Strain along [001] under uniaxial stress as a means of fixing the mean nearest-neighbour distance of CaMgSi (Pnma)

The question is at which strain along [001] under uniaxial stress the mean nearest-neighbour distance of CaMgSi (Pnma) comes to 2.8369 Å to within 0.0010 Å. It is answered by calculations with PET-OMat-S+D3(BJ) in UPET. Calculations can be carried out at the following settings only: 0, +0.8, +1.6 and +2.4 %.

Run 1, at 0 %, gives 2.8233 Å. The current result is too low. It is known that stretching a crystal usually moves its atoms apart, so the search moves to +0.8 %, where the value is 2.8298 Å. A straight line through the last two runs reaches the target at about +1.67 %. The nearest available setting is +1.6 %, which gives 2.8367 Å. The value is within the tolerance, which ends the search after three runs.